# Tuning of the in-plane stress of Ti2AlGa (Pmmm) by biaxial strain in the (001) plane

The biaxial strain in the (001) plane at which the in-plane stress of Ti2AlGa (Pmmm) reaches -2.157 GPa within 0.400 GPa is sought. It is determined by PBE calculations with GPAW 26.7.0. Runs are restricted to -2, -1, +1 and +2 %, and no other settings can be used.

The calculation at -2 % yields -4.175 GPa.

It is known that more stretching needs more tensile stress. With the current value too low, +1 % was therefore chosen next, and 2.160 GPa was obtained.

The linear estimate based on the last two runs is -1.0 %. Taking the nearest available setting, -1 %, yields -2.202 GPa.

Since the target is reached within the tolerance, the search is complete.